### Finding the pressure that gives CsLuTi2O6 (Amm2) the wanted volume per atom

At which pressure does the volume per atom of CsLuTi2O6 (Amm2) come to 12.33 Å³, within 0.03 Å³? We answer this with PBEsol calculations in VASP. The workflow supports runs at 0, 1.5, 3, 4.5 and 6 GPa and at no other settings.

To begin with, we calculate at 0 GPa and get 12.51 Å³.
So far the result is too high. We know that pressure lowers the volume per atom, and that points the search toward 1.5 GPa. The run with 1.5 GPa gave 12.32 Å³.
With that, the result is within the tolerance and the search is done.
Between the runs, an interpolation puts exactly 12.33 Å³ at roughly 1.42 GPa.